# Which strain along [010] under uniaxial stress gives GaGeSnSb3Te8 (Pm) the transverse strain we want

What strain along [010] under uniaxial stress puts the transverse strain of GaGeSnSb3Te8 (Pm) at 0.41 %? Within 0.08 % is good enough. We try settings one by one with PBE+D3(BJ) in VASP. Runs are possible at -2.4, -1.2, +1.2 and +2.4 %. That's the full list.

We start at +1.2 %. That gives -0.42 %.

Our value is too low. Because a crystal that is stretched in one direction usually shrinks across it, the next step is -1.2 %. It gives 0.39 %.

So the answer is -1.2 %, with 0.39 %. We needed two runs to get there.